This section searches 8 films that contain indium for a crystal with an electron affinity of 4.13 eV, allowing a deviation of 0.07 eV. Calculations with HSEsol in the unnamed plane-wave code are carried out for one candidate after another. The crystal structures were relaxed beforehand with a different method, r2SCAN. Values of the band gap for the candidates are known from earlier calculations and are collected below.

| candidate | crystal structure | film | band gap (eV) |
|---|---|---|---|
| Y2GaInN4(11-20) | R-3m | 8.4 Å | 1.674 |
| AlGaIn4As6(010) | Cm | 18.9 Å | 1.135 |
| AlInBiAs(11-20) | R3m | 20.1 Å | 0.593 |
| Sc4AlInN6(010) | C2/m | 14.0 Å | 1.611 |
| In4CdSb4S(11-20) | R3m | 4.5 Å | 1.749 |
| GaIn3Te4(100) | I-42m | 12.4 Å | 0.647 |
| In5Sb2AsP2(11-20) | R3m | 4.4 Å | 2.040 |
| InAgSe2(110) | I-42d | 6.6 Å | 2.208 |

In earlier results for films that contain indium, those with a larger band gap mostly had a smaller electron affinity. The search relies on this trend when choosing candidates. The first candidate is Sc4AlInN6(010), whose electron affinity comes out as 2.24 eV. The result lies below the target, so the search turns to AlInBiAs(11-20), whose band gap of 0.593 eV is smaller. Its calculated value is 4.23 eV. A straight line fitted to the previous two results reaches the target at a band gap of about 0.644 eV. Of those not yet calculated, GaIn3Te4(100) (0.647 eV) comes nearest and yields 4.72 eV. Contrary to the rule of thumb, GaIn3Te4(100) gives a value further from the target. This shows that the band gap does not decide the outcome alone, and the search goes on. Since the result is above the target, a crystal with a larger band gap is chosen next. This is AlGaIn4As6(010), whose band gap is 1.135 eV, and its result is 4.10 eV. Since this result is within the tolerance of the target value, the search among the candidates is complete.